## Search over pressure for a target c-axis product of resistivity and mean free path of MoP (WC type)

The target was a c-axis product of resistivity and mean free path of 8.845 ×10⁻¹⁶ Ω m² for MoP (WC type), with a tolerance of 0.005 ×10⁻¹⁶ Ω m², and the setting to find was the pressure. All runs used PBEsol in GPAW 26.7.0. Only the settings 0, 1.5, 3 and 4.5 GPa were available for runs, so I could not check anything in between.

Starting at 0 GPa, I got 8.951 ×10⁻¹⁶ Ω m². The result from the first run, made at an end setting, was too high. Because no setting existed past that end, the search could only continue in one direction, and 3 GPa gave 8.854 ×10⁻¹⁶ Ω m².

The last step had gone the right way but not far enough, so the next run was at 4.5 GPa, further on. It gave 8.842 ×10⁻¹⁶ Ω m². With that run inside the tolerance, the search was complete after three runs. For exactly 8.845 ×10⁻¹⁶ Ω m², interpolating between the runs gave a setting of about 4.12 GPa.